The question addressed by these PBE calculations in VASP 6.6.1 is at which strain along [001] under uniaxial stress the density of Hf3TiNb2N6 (C2/m) equals 10.52 g/cm³, within a tolerance of 0.01 g/cm³. Only the settings -3, -1.5, 0, +1.5 and +3 % were available for the runs.

A first calculation at 0 % returns 10.66 g/cm³. At this point the result is too high. It is known that stretching a crystal usually lowers its density. This points the search toward +1.5 %, where the value is 10.59 g/cm³. From the last two runs, a linear estimate puts the target at about +3.0 %. The closest setting available is +3 %, and there the result is 10.52 g/cm³. The value is close enough to the target, and the search ends after three runs.